At which pressure does the minimum direct gap of InF3 (R-3c) reach 4.218 eV, within 0.003 eV? Calculations with AM05 in Quantum ESPRESSO answer this question. Before these calculations, all structures had been relaxed with r2SCAN. For this search, the permitted settings are 0, 5, 10 and 15 GPa and no others.

The first run, at 10 GPa, gives 4.281 eV. One run leaves the direction open, and the value is too high. The second run, at 5 GPa, gives 4.223 eV.

Since the last step did not go far enough, 0 GPa is tried next, giving 4.210 eV. Neither 0 GPa nor 5 GPa comes within the tolerance, although their results enclose 4.218 eV and no setting lies between them. Of the two, 5 GPa is closer, with 4.223 eV. Interpolating linearly gives about 3.1 GPa as the point where 4.218 eV would be reached.